## Adjustment of biaxial strain in the (001) plane to obtain a given minimum optical phonon frequency in Co2NiSi6 (I4/mmm)

The aim is to find the biaxial strain in the (001) plane for which Co2NiSi6 (I4/mmm) has a minimum optical phonon frequency of 133.2 cm⁻¹, to within 2.0 cm⁻¹. Calculations with PBE, carried out in the unnamed plane-wave code, serve this purpose. Calculations can be performed only at the following settings: -2.4, -1.2, 0, +1.2 and +2.4 %.

The search begins at -2.4 %, where the result is 160.0 cm⁻¹. At the limit of the range the value obtained was higher than required. The search therefore moves inward to -1.2 %, for which the calculation gives 153.0 cm⁻¹. A linear estimate based on the last two results places the target near +2.2 %. The run is therefore made at +2.4 %, the closest available setting, and yields 128.6 cm⁻¹. A straight line fitted to the last two values meets the target at approximately +1.7 %. The run at +1.2 %, the setting closest to this estimate, returns 137.2 cm⁻¹. No available setting reproduces the target of 133.2 cm⁻¹ within the tolerance. It lies between the results for the neighbouring settings +1.2 % and +2.4 %, of which +1.2 % comes closer, giving 137.2 cm⁻¹. A straight line through the two results reaches the target at approximately +1.8 %.

All of the runs are collected below, in the sequence in which they were made.

| strain (%) | min. optical phonon at Γ (cm⁻¹) |
|---|---|
| -2.4 | 160.0 |
| -1.2 | 153.0 |
| 2.4 | 128.6 |
| 1.2 | 137.2 |